There are 12 crystals that contain lead to choose from. We want one with an elastic constant C11 of 52.4 GPa, give or take 10.0 GPa. We calculate one candidate at a time with PBEsol in VASP 6.6.1.

Earlier calculations give the mean nearest-neighbour distance for each candidate. They are listed in the table below.

```
candidate      structure  mean nearest-neighbour distance (Å)
ZnAlPb              P4mm                                2.767
CdSnPbSe3           P3m1                                2.916
SrHf2PbO6          Fm-3m                                2.221
ZrPbN2              R-3m                                2.349
SnPb2Se3           P-3m1                                3.009
Y3PbC              Pm-3m                                2.629
Ca3La3CdPb          R-3m                                3.477
PbO             P4_2/mmc                                2.387
CdPb2Cl6           P-31m                                2.690
SrGe2PbO6          Fm-3m                                2.071
HgPb2TeS2           P3m1                                2.735
NbRhPb      half-Heusler                                2.689
```

Earlier results for crystals that contain lead show a trend. Those with a larger mean nearest-neighbour distance mostly have a lower elastic constant C11. I used this to choose the next candidate.

For SrHf2PbO6, the first candidate, we get 364.7 GPa. Since the result is too high, we look for a larger mean nearest-neighbour distance. Ca3La3CdPb has 3.477 Å. Its result is 59.1 GPa. It meets the target within the tolerance. The search needed two runs to find this crystal.